**Crystals of 5 elements screened by band gap**

The question is which of 11 crystals of 5 elements reaches a band gap of 2.1 eV to within 0.1 eV. Candidates are calculated one after another with HSE06 in the unnamed plane-wave code. The table below lists the volume per atom of each candidate, taken from earlier calculations.

<table>
<tr><th>candidate</th><th>volume per atom (Å³)</th></tr>
<tr><td>Zr3Mn3Ir3SiGe2 (Imm2)</td><td>14.609</td></tr>
<tr><td>AlGaCu2Se2S2 (C2)</td><td>20.364</td></tr>
<tr><td>Zn3In3As2PTe3 (Cm)</td><td>28.273</td></tr>
<tr><td>Zn3In3AsP2Te3 (Cm)</td><td>27.753</td></tr>
<tr><td>MgAg2GeSe2S2 (Fmm2)</td><td>24.276</td></tr>
<tr><td>GaAg2BSeS3 (P1)</td><td>19.628</td></tr>
<tr><td>Zn3Al3SbAs2Se3 (Cm)</td><td>24.082</td></tr>
<tr><td>Ba2SrCaNb2O9 (P-3m1)</td><td>15.236</td></tr>
<tr><td>AlGaCuAgTe4 (I-4)</td><td>29.163</td></tr>
<tr><td>Y2Cu2SeSO2 (Imma)</td><td>15.883</td></tr>
<tr><td>ZnCu2SiSe2S2 (C2)</td><td>19.814</td></tr>
</table>

Earlier work on crystals of 5 elements shows that a larger volume per atom is mostly found together with a smaller band gap, and this is used to direct the search.

First to be calculated is Zn3In3AsP2Te3, with 1.1 eV. The result falls short of the target. The next candidate therefore has a smaller volume per atom: Zn3Al3SbAs2Se3 (24.082 Å³), which gives 1.9 eV. This is too low, so a crystal with a smaller volume per atom is taken next: AlGaCu2Se2S2, with 20.364 Å³. It gives 2.2 eV. That identifies the crystal in question, and the search stops here.